**Crystals that contain sulfur: selection by band gap**

The aim is to find, among 14 crystals that contain sulfur, one with a band gap of 0.87 eV to within 0.10 eV. Candidates are calculated one after another using TASK in VASP. Structural relaxation preceded the calculations and was carried out with rev-vdW-DF2. The table below gives the mean atomic mass of each candidate, which is available in advance.

| candidate | structure | mean atomic mass (u) |
|---|---|---|
| VS2 | R3m | 38.35 |
| Au2C2SN2O | Pm | 61.75 |
| Zr2SeS3 | P3m1 | 59.60 |
| W2SeS3 | P3m1 | 90.47 |
| Te2S | Fmm2 | 95.75 |
| Ag2C2SN2O | Pm | 39.48 |
| AlSiS | R-3m | 29.04 |
| Cu2C2SN2O | Pm | 28.40 |
| TaS2 | R3m | 81.69 |
| AsS | C2/c | 53.49 |
| Sn2SeS3 | P3m1 | 68.76 |
| Li2C2SN2O | Pm | 14.25 |
| NbS2 | R3m | 52.34 |
| SO2 | Aea2 | 21.35 |

Guided by earlier results for crystals that contain sulfur, in which a higher mean atomic mass mostly came with a smaller band gap, the search picks its candidates accordingly. The search starts with VS2, whose band gap is found to be 0.00 eV. Too low a result leads to Cu2C2SN2O, a candidate with a lower mean atomic mass (28.40 u). The calculation gives 2.34 eV. Too high a result leads to AlSiS, a candidate with a higher mean atomic mass (29.04 u). The calculation gives 1.56 eV. The search ended without a match. Based on the results gathered and the rule that guided the search, the wanted crystal was expected to have a mean atomic mass between 29.04 u and 38.35 u, yet none of the untried candidates fell within that range. The closest result was that of AlSiS, at 1.56 eV.